The target is a mean nearest-neighbour distance of 3.043 Å for Bi4Sb2Te9 (single layer), with a tolerance of 0.001 Å. The setting varied is the biaxial strain in its plane. Each run uses PBEsol in the unnamed code. Calculations are available only at -1, -0.5, 0, +0.5 and +1 %.

At 0 %, the first run gives 3.039 Å.

A result that is too low calls for a change of setting. The change is chosen because stretching a crystal usually moves its atoms apart. +0.5 % is taken next. It yields 3.043 Å. This is within the tolerance. The search ends here.